**Determination of the biaxial strain in the (001) plane at which TiWO5 (Amm2) attains a given in-plane stress**

Calculations with PBE in VASP 6.6.1 are used to determine the biaxial strain in the (001) plane at which the in-plane stress of TiWO5 (Amm2) equals -6.0 GPa, within 1.0 GPa. Calculations can be carried out at the following settings only: -2.4, -1.2, +1.2 and +2.4 %.

The search is begun at +1.2 %, where 5.7 GPa is found. It is known that more stretching needs more tensile stress. With the current value too high, the setting is therefore moved to -2.4 %, and -11.7 GPa is obtained. A straight line through the last two runs reaches the target at about -1.2 %. The nearest available setting is -1.2 %, which gives -6.1 GPa. The target of -6.0 GPa is thus met within the tolerance, and the search is complete after three runs.